Calculations with PBEsol in Quantum ESPRESSO were used to determine at which biaxial strain in the (0001) plane the volume per atom of MgCd2O3 (P-3m1) came to 11.753 Å³, within 0.030 Å³. Runs were possible at -2, -1, 0, +1 and +2 % and at no intermediate or further settings.

Starting at -1 %, the first result was 11.675 Å³.

The result up to this point had been too low. As stretching a crystal usually gives it more volume, 0 % lay on the side that should correct this, and it gave 11.813 Å³.

Although the target of 11.753 Å³ fell between the results for the neighbouring settings -1 % and 0 %, both missed it by more than the tolerance. The best of them was 0 %, which gave 11.813 Å³. A linear estimate put the target at about -0.4 %.